YAuO2 (P6_3/mmc): the strain along [11-20] under uniaxial stress at which a target transverse strain is reached

This page records a search for the strain along [11-20] under uniaxial stress that gives YAuO2 (P6_3/mmc) a transverse strain of 0.31 %, within 0.07 %. All runs were made with PET-OMAD-S+D3(BJ) in UPET. Runs may be carried out at -3, -1.5, +1.5 and +3 %, and at no other settings.

A first run at -3 % gives 0.72 %.

It is known that a crystal that is stretched in one direction usually shrinks across it. With the current value too high, the search was therefore moved to -1.5 %, which gave 0.33 %.

The result lies close enough to the target, and no further runs are needed. In total, two runs were made.